The question here is which of 13 crystals of 5 elements has a bulk modulus of 75.47 GPa to within 2.00 GPa. We calculate the bulk modulus candidate by candidate with PBEsol, using the unnamed plane-wave code. The following table collects the mean nearest-neighbour distance for each candidate, as obtained in earlier calculations.

\begin{tabular}{lr}
\hline
candidate & mean nearest-neighbour distance (Å) \\
\hline
Cd2SiGeAsP3 (P1) & 2.35 \\
Ag2HgSnTe3S (Cc) & 2.60 \\
Cu2HgSiSe3S (Cm) & 2.29 \\
AlGaIn2As2P2 (Fmm2) & 2.45 \\
Al3GaCd4As4S4 (R3m) & 2.40 \\
CaMgAlAgS4 (I-4) & 2.37 \\
YCd2BiBr2O4 (Pm) & 2.27 \\
SrCa5GeSnO2 (Amm2) & 2.56 \\
CuAg3Ge4P4S4 (R3m) & 2.26 \\
AlGa3Cd4As4S4 (R3m) & 2.41 \\
Y3ScIn4B4N12 (P3m1) & 1.88 \\
Sn3Pb3TeSe2S3 (Cm) & 2.90 \\
SiGeSnPbO8 (Imm2) & 1.87 \\
\hline
\end{tabular}

We are guided by earlier results for crystals of 5 elements, in which a larger mean nearest-neighbour distance mostly came with a lower bulk modulus.

The search starts with Ag2HgSnTe3S, which gives 46.65 GPa. Being below the target, this calls for a candidate with a smaller mean nearest-neighbour distance. Al3GaCd4As4S4, at 2.40 Å, gives 66.01 GPa. Following a straight line through the previous two results, the target lies at a mean nearest-neighbour distance of about 2.30 Å. We therefore take Cu2HgSiSe3S, whose mean nearest-neighbour distance of 2.29 Å is closest among the rest, and obtain 72.36 GPa. Drawing a straight line through the last two points, we expect the target at a mean nearest-neighbour distance of roughly 2.24 Å. CuAg3Ge4P4S4, at 2.26 Å, is the nearest of those remaining and gives 75.93 GPa. The result falls within the tolerance, so this is the crystal the search was after.